The question considered here is which biaxial strain in the (100) plane gives ZnNiSn8 (C222) a density of 7.03 g/cm³, to within 0.01 g/cm³. It is answered with PBE calculations carried out in the unnamed code. The set of settings at which calculations were possible is limited to -0.75, 0, +0.75 and +1.5 %.

The first calculation, at 0 %, gives 7.17 g/cm³. At this stage the result is too high. It is known that stretching a crystal usually lowers its density, and the search therefore moves to +1.5 %. This setting gives 7.04 g/cm³. This value meets the target of 7.03 g/cm³ within the tolerance, so no further runs are required.